The aim is to find which of 15 crystals of space group Cm that contain selenium has a formation energy of -0.971 eV/atom, within 0.030 eV/atom. The formation energy is calculated for one candidate at a time, with SevenNet-0 in SevenNet.

The mean atomic mass of each candidate is already known and listed below.

| candidate | mean atomic mass (u) |
|---|---|
| Hg5Se2S3 | 126 |
| MgPb4Te2Se3 | 135 |
| Zn6CdHgSe8 | 84 |
| Zn4TeSe3 | 78 |
| K2Na5AgSe4 | 51 |
| Ag2HgSiTeSe2O | 93 |
| Cd2Pb3Te4Se | 144 |
| Hf2Sn2SeS7 | 75 |
| Na3Y3Se5S | 64 |
| Cd5Te3Se2 | 110 |
| TiCu4GeSe6 | 71 |
| MgSn3PbTe2Se3 | 108 |
| Al3GaSe6 | 62 |
| Hg5Te3Se2 | 154 |
| Cd3Se2S | 88 |

Earlier results for crystals of space group Cm that contain selenium point to a relation between mean atomic mass and formation energy. A higher mean atomic mass mostly comes with a higher formation energy. The search is guided by this relation.

TiCu4GeSe6 is calculated first. The result is -0.408 eV/atom. Since the result lies above the target, a crystal with a lower mean atomic mass is taken next: K2Na5AgSe4, at 51 u, which gives -0.961 eV/atom. The result meets the target of -0.971 eV/atom within the tolerance. This crystal is the one sought, and the search ends after two runs.